Matching a wanted band gap within a set of crystals of three elements

The target is a band gap of 1.70 eV, within 0.08 eV, and the candidates are 16 crystals of three elements. Calculations with PBE+D3(BJ) in CP2K are run for one of them at a time. For the structures themselves we relied on a previous relaxation with PBEsol. The following table shows the mean atomic mass, which is known for every candidate.

| candidate | mean atomic mass (u) |
|---|---|
| Cs2PbCl6 (Fm-3m) | 76.2 |
| Al3AsP2 (Imm2) | 36.3 |
| MgCd3O4 (Amm2) | 53.2 |
| MgZnO2 (R3m) | 30.4 |
| K3ZnH5 (I4/mcm) | 20.9 |
| Al8As7P (P3m1) | 48.2 |
| BiSbTe4 (P-6m2) | 140.2 |
| CdPbS2 (R-3m) | 95.9 |
| Zn2CdO3 (R3) | 48.5 |
| Ga2InN3 (Cmc2_1) | 49.4 |
| SiGe5N8 (F-43m) | 35.9 |
| GaIn3O6 (R3) | 51.0 |
| Ga3AsP2 (Cm) | 57.7 |
| SrIn2Ag (P4/mmm) | 106.3 |
| KAuO2 (Cmcm) | 67.0 |
| Li5SbO (F-43m) | 24.6 |

We are guided by earlier results for crystals of three elements, in which those with a higher mean atomic mass mostly show a smaller band gap. Our first choice is SrIn2Ag. The result is 0.00 eV. That is too low, so we turn to a crystal with a lower mean atomic mass: Al8As7P, whose mean atomic mass is 48.2 u. It gives 1.73 eV. The search is complete after two runs, since this crystal meets the requirement.